The aim is to find the biaxial strain in the (001) plane at which Si4GeSnC4 (Imm2) has a mean nearest-neighbour distance of 2.0006 Å, within 0.0020 Å. The mean nearest-neighbour distance is calculated with PBE in VASP 6.6.1. The available settings are limited to -2, -1, 0, +1 and +2 %.

The search begins at 0 %, with a result of 1.9911 Å. So far the value is too low. The next setting, +2 %, is chosen on the side indicated by the fact that stretching a crystal usually moves its atoms apart, and it gives 2.0097 Å. Drawing a straight line through the last two results gives about +1.0 % for the target. We use +1 %, the nearest available setting, and obtain 2.0004 Å. The result lies within the tolerance, so the search stops here.